Which biaxial strain in the (001) plane gives Na3AlSeC (Ima2) a volume per atom of 20.803 Å³? We accept results within 0.040 Å³. The calculations use MACE 0.3.16 with MACE-MPA-0. The available settings are -2, -1, 0, +1 and +2 %. Runs at any other setting are not possible.

Our first calculation is at 0 %. It yields 20.374 Å³.

The last run gives a value that is too low. The next setting follows from the fact that stretching a crystal usually gives it more volume. It is +2 %, and it gives 20.810 Å³. This meets the target. The search is over after two runs.